Using r2SCAN in VASP, we calculate the formation energy of 12 crystals that contain bismuth one by one until a value of -0.5111 eV/atom, within 0.0800 eV/atom, turns up. The candidates and their mean nearest-neighbour distance, as found in earlier calculations, are these:

| candidate | mean nearest-neighbour distance (Å) |
|---|---|
| Li3BiO4 (I-42m) | 1.9678 |
| InAuBi (half-Heusler) | 2.9612 |
| Ga4BiSb3 (P-43m) | 2.6728 |
| AlAu2BiO4 (P-3m1) | 2.0685 |
| Cs3BiAs2F18 (P-3) | 1.9881 |
| Al4BiP3 (Amm2) | 2.4163 |
| Ba2Bi (I4/mmm) | 3.6265 |
| Rb2NbBiO6 (Fm-3m) | 2.1946 |
| NaLi2LaBi2 (P-3m1) | 2.9878 |
| MgAgBi (half-Heusler) | 2.8876 |
| Ca2Mg4Bi3Sb (P3m1) | 2.9790 |
| BiSb (P4/mmm) | 3.1737 |

For crystals that contain bismuth, earlier results show that the formation energy is mostly higher where the mean nearest-neighbour distance is larger. We let this guide the search.

First up is Cs3BiAs2F18, which gives -2.5770 eV/atom. The result is below the target, which points to a crystal with a larger mean nearest-neighbour distance. For BiSb, with a mean nearest-neighbour distance of 3.1737 Å, the value obtained is 0.0797 eV/atom. Following a straight line through the last two points, we look for a mean nearest-neighbour distance near 2.9100 Å. That leads to MgAgBi (2.8876 Å), with a result of -0.1406 eV/atom. A straight line through the last two results puts the target at a mean nearest-neighbour distance of about 2.4064 Å. Of the remaining candidates, Al4BiP3 comes closest, with 2.4163 Å, and gives -0.4561 eV/atom. This is the crystal we were looking for, so the search ends here.